For Ti (hcp), the biaxial strain in the (0001) plane is varied until the maximum zone-centre phonon frequency without LO shift is 223 cm⁻¹ within 1 cm⁻¹. All runs use PBEsol in VASP. The available settings are limited to -3.6, -2.4, -1.2 and 0 %.

A first run at -2.4 % yields 209 cm⁻¹. Too low, with no direction known from one run. A second run at -1.2 % yields 195 cm⁻¹. A straight line through the last two runs reaches the target at about -3.6 %. The nearest available setting, -3.6 %, gives 223 cm⁻¹. This meets the target within the tolerance. The search ends after three runs.